Here's the question. We have 16 crystals of space group P4/mmm. Which one has a shear modulus of 32.07 GPa, within 3.00 GPa? We calculate the shear modulus with SevenNet-0 in SevenNet 0.13.0, one candidate at a time.

Earlier calculations gave the mean nearest-neighbour distance for every candidate. The table lists them.

| candidate | mean nearest-neighbour distance (Å) |
|---|---|
| Ni2Cu2N | 2.0194 |
| Zr2Hf2C | 2.4761 |
| NbAlRu2 | 2.6702 |
| AlRu2Mo | 2.6471 |
| Ca6GeSnO2 | 2.5892 |
| KGeI2Br | 3.0876 |
| TiCo6Mo | 2.5283 |
| In2TeSe | 3.0644 |
| Al2CoRh | 2.5243 |
| Ca2SbF | 2.6534 |
| NaLaTi2O6 | 2.1004 |
| Al2CuPtRu2 | 2.5905 |
| Sr2NbRuO6 | 2.1523 |
| SnPbSO2 | 2.3404 |
| BaNaTa2O6 | 2.1991 |
| SrNb2PbO6 | 2.2033 |

In crystals of space group P4/mmm, earlier results link the two the other way round. A larger mean nearest-neighbour distance mostly means a lower shear modulus. We let that steer the choice.

We start with Sr2NbRuO6. Its shear modulus comes out at 62.40 GPa. Above target. Next is Ca6GeSnO2, whose mean nearest-neighbour distance is larger, at 2.5892 Å. We get 31.01 GPa. That is close enough to 32.07 GPa. We are done after two runs.